# Finding the pressure that gives Ge4Se3S (Pm) a prescribed volume per atom

At what pressure does the volume per atom of Ge4Se3S (Pm) come to 20.89 Å³? A result within 0.20 Å³ is accepted, and each run is made with rev-vdW-DF2 in VASP 6.6.1. The settings at which a calculation may be performed are restricted to 0, 2, 4, 6 and 8 GPa.

A first run is made at 0 GPa, and a value of 22.95 Å³ is obtained. It is known that pressure lowers the volume per atom. With the current value too high, the setting is therefore moved to 2 GPa, and 21.65 Å³ is obtained. Drawing a straight line through the two most recent results places the target at about 3.2 GPa. The calculation is carried out at 4 GPa, the setting closest to this, giving 20.75 Å³. The required value, 20.89 Å³, is reproduced within the tolerance, and the search is concluded.